Search over 11 crystals of space group P-4m2 for a band gap of 1.509 eV, within 0.040 eV. Method: PBEsol. Program: Elk 10.4.9. One candidate per run. For every candidate, the mean atomic mass is already known. It is listed below.

```
candidate   mean atomic mass (u)
Ti2Pt2SiGe                    98
AlBN2                         16
Zn2SeS                        60
AlInP2                        51
CdZnS2                        60
Cd2SeS                        84
HgSnS2                        96
MgHgS2                        72
HgPbS2                       118
GaAlAs2                       62
Ga2AsP                        61
```

For crystals of space group P-4m2, earlier results indicate that the band gap is mostly smaller where the mean atomic mass is higher. The search uses this to decide which candidate to try.

AlBN2 is calculated first. It gives 2.932 eV. Too high, so the search moves to a higher mean atomic mass. MgHgS2 has 72 u and gives 1.065 eV. The result is below the target. Zn2SeS has a lower mean atomic mass (60 u) and is tried next. It gives 1.542 eV. This is the crystal searched for. The search ends.